Using GPAW with PBE, we calculate the density of states near the Fermi level of 14 crystals that contain tin one at a time, until one reaches 0.571 states/eV per atom within 0.020 states/eV per atom. All crystal structures used here come from an earlier relaxation with rev-vdW-DF2.

Below, every candidate appears with its known mean atomic mass.

```
candidate   structure  mean atomic mass (u)
PtMoSnS6         P3m1                 66.90
RuSnN2            R3m                 61.95
CuSn3O4          P4mm                 60.46
NbSnS4          P-6m2                 56.64
CdSnS2         P4/nmm                 73.81
MoSnTe3S         P3m1                104.92
ReSnSe4         P-3m1                103.47
Si2Sn3C3         P3m1                 56.04
WSnSe2S2         P3m1                 87.44
Ge3Sn2C3         P3m1                 61.42
InCuSn           I4mm                 99.03
Sn2Te2C        I4/mmm                100.93
CdGe2SnTe5       P3m1                112.71
ZnGe2SnTe5       P3m1                107.48
```

Guiding the search is a trend seen earlier in crystals that contain tin, whose members with a higher mean atomic mass mostly show a higher density of states near the Fermi level.

A first run on Sn2Te2C yields 0.385 states/eV per atom.

The value lies below the target. Next is CdGe2SnTe5, whose mean atomic mass of 112.71 u is higher, and it gives 0.589 states/eV per atom.

Here the search ends, since this is the crystal that was looked for.